The task: find one of 10 crystals of space group Pmm2 whose volume per atom is 14.1 Å³, within 0.7 Å³. We calculate candidates one by one with PET-OMat-S in UPET.

We already know the mean atomic mass for each candidate:

| candidate | mean atomic mass (u) |
|---|---|
| ZrTiW2Si4 | 77.39 |
| Cr3Ga2W3 | 105.87 |
| TaWAs2 | 128.66 |
| Fe2Co3Ni | 57.86 |
| BeCd2PbSe4 | 94.61 |
| Co2NiCu | 60.03 |
| MgCdHg2Te3S | 119.09 |
| LaPt2GeSn | 144.08 |
| Au5PdSn2 | 166.09 |
| PtIrSi2 | 110.87 |

The choice follows a trend from earlier results for crystals of space group Pmm2: a higher mean atomic mass mostly comes with a larger volume per atom.

The search begins with LaPt2GeSn, at a volume per atom of 21.6 Å³. This is too high. So we pick a crystal with a lower mean atomic mass: PtIrSi2, with 110.87 u. It gives 14.4 Å³. This is the crystal we are looking for, so the search ends.